## Step by step: reaching a chosen lattice parameter b in ZrO2 (P2_1/c) by changing the share of Zr replaced by Ru

At which share of Zr replaced by Ru does the lattice parameter b of ZrO2 (P2_1/c) reach 5.194 Å, within 0.006 Å? We answer this with calculations using HSE06 in the unnamed plane-wave code. Runs are available at 0, 6.25, 12.5 and 25 % and at no other settings.

To begin, we try 25 %. The result is 5.075 Å. The value from the first run, made at the end of the range, is too low. The remaining settings all lie on one side, so 12.5 % comes next. It yields 5.140 Å. A linear estimate from the last two runs points to about 2.1 %. The nearest setting available is 0 %, and there the result is 5.198 Å. This lies within the tolerance, so we are done.